At which share of Si replaced by Ge does the maximum zone-centre vibration frequency of Si5SnN8 (Pm) reach 1025.3 cm⁻¹, within 20.0 cm⁻¹? We answer this with PBEsol calculations in the unnamed code. The choice is limited to 0, 40, 60, 80 and 100 %. A run at a setting in between is not possible.

Our first calculation is at 40 %. It yields 989.2 cm⁻¹. This lies below the target. A second run at 80 % shows the direction. It gives 925.1 cm⁻¹. A linear estimate puts the target at about 17 %. We choose the nearest setting, 0 %. The run gives 1069.7 cm⁻¹. We end with the pair 0 % and 40 %. They are neighbours, and their results lie on either side of 1025.3 cm⁻¹. Neither is within the tolerance. The closer one is 40 %, at 989.2 cm⁻¹. Along a straight line between the two results, the target would be reached at about 22 %.

Each run is shown below, in the order in which it was made.

```
share replaced (%)  max. vibration at Γ (cm⁻¹)
40                                       989.2
80                                       925.1
0                                       1069.7
```